Sought here is a crystal among 12 crystals that contain beryllium with a mean nearest-neighbour distance of 1.6187 Å, within 0.0100 Å. Values come from PET-OMAD-S in UPET, one candidate at a time. Each candidate's mean atomic mass is known in advance and listed below.

| candidate | structure | mean atomic mass (u) |
|---|---|---|
| BeGeBi2 | P3m1 | 125 |
| BeCd2SeS2 | P3m1 | 63 |
| ZrHfBe10 | P6/mmm | 30 |
| CaBe2As2 | P-3m1 | 42 |
| Be2SeS | P-4m2 | 32 |
| Be4Te3S | P-43m | 56 |
| BeHgS2 | R3m | 68 |
| Be2Pd3 | I4/mmm | 67 |
| Zn4BeS5 | I-4m2 | 43 |
| BeO | P4_2/mnm | 13 |
| ZnBe2Cu3 | P-3m1 | 46 |
| BePd2 | I4/mmm | 74 |

For crystals that contain beryllium, a higher mean atomic mass has mostly gone with a larger mean nearest-neighbour distance in earlier results. The choice is guided by that.

With BePd2 as the starting point, the result is 2.3901 Å. Since the result exceeds the target, BeO follows, with a lower mean atomic mass of 13 u, and yields 1.6181 Å. With a result matching 1.6187 Å, this crystal is the one looked for. It took two runs.